Finding the biaxial strain in the (0001) plane at which Mg2Zn2Se3S (P3m1) reaches a given density

To find the biaxial strain in the (0001) plane that gives Mg2Zn2Se3S (P3m1) a density of 3.900 g/cm³ within 0.005 g/cm³, I ran PBEsol calculations in SIESTA. The available settings for runs are -1, -0.5, 0, +0.5 and +1 %, and no others.

At 0 %, the first run gives 3.890 g/cm³.

The value so far is too low. Since stretching a crystal usually lowers its density, the next run was -1 %, which gave 3.937 g/cm³.

The results at -1 % and 0 % bracket the target. At -0.5 %, between them, the value is 3.913 g/cm³.

No setting reaches the target of 3.900 g/cm³ within the tolerance. The target lies between the results for -0.5 % and 0 %, which are neighbouring settings, but neither result is close enough. The closest is 0 %, at 3.890 g/cm³. A straight line between the two results reaches 3.900 g/cm³ at about -0.22 %.